Minimum optical phonon frequency of VB2 (P6/mmm) as a function of pressure, and where it meets the target

For VB2 (P6/mmm), the aim is to find the pressure at which the minimum optical phonon frequency becomes 497 cm⁻¹, within 2 cm⁻¹. This was done with PBEsol, using VASP. I should say that runs are possible at 0, 5, 10 and 15 GPa and at nothing in between.

The first run, at 0 GPa, gave 485 cm⁻¹.

Next comes 5 GPa, with a result of 498 cm⁻¹. The reason for this choice is that the first run, at an end of the available settings, gave a value that was too low, which leaves only one side open.

That meets the target within the tolerance, so there was no need to go further. In all, the search used two runs.

An interpolation between the runs suggests that exactly 497 cm⁻¹ would be reached near 4.62 GPa.